### Selecting among crystals of space group I-4 by effective hole mass

Among 11 crystals of space group I-4, the task is to find one with an effective hole mass of 1.706 mₑ, within 0.070 mₑ. The effective hole mass is calculated with PBE in CP2K 2026.2, one candidate at a time. Previous calculations provide the minimum direct gap for all candidates, summarised here.

```
candidate   minimum direct gap (eV)
ScPS4                          1.58
ZrSi4C5                        2.06
KLaZrHfO6                      3.68
GeSnSe4                        1.42
ZrTiSn2O8                      2.20
Li2AlInTe4                     1.72
Zr2HfSiO8                      4.10
YPS4                           1.90
Zr2HfGeO8                      4.21
TiSnSe4                        0.82
Ca2WMoO8                       3.63
```

The selection is guided by a trend seen in earlier results for crystals of space group I-4: a larger minimum direct gap mostly comes with a larger effective hole mass.

1. We start with Ca2WMoO8, which gives 2.232 mₑ.
2. The result is above the target. We therefore move to a crystal with a smaller minimum direct gap, namely ZrTiSn2O8 (2.20 eV), which gives 2.689 mₑ.
3. Against expectation, ZrTiSn2O8 lies further from the target. The minimum direct gap alone does not decide the outcome, so the search goes on. Since the value is too high, the next choice is TiSnSe4, with a smaller minimum direct gap of 0.82 eV. The result is 0.705 mₑ.
4. From the last two results, a straight line reaches the target at a minimum direct gap of roughly 1.52 eV. The remaining candidate closest to this is ScPS4, at 1.58 eV, and it gives 1.688 mₑ.

This crystal meets the requirement, and the search ends here.